Adjusting biaxial strain in the (11-20) plane to reach a target minimum direct gap in Si (P6_3/mmc)

This search looks for the biaxial strain in the (11-20) plane that brings the minimum direct gap of Si (P6_3/mmc) to 1.12 eV within 0.01 eV. All runs use PBEsol in SIESTA 5.4.2. We can run the calculations at 0, +1, +2 and +3 %, and at no other settings.

The first run, at 0 %, gives 1.17 eV. Starting from an end setting gave a result that is too high. The search therefore proceeds in the one direction left open, to +1 %, where the result is 1.11 eV. Here the result falls within the tolerance around the target 1.12 eV, and the search ends. For exactly 1.12 eV, the interpolated setting is about +0.83 %.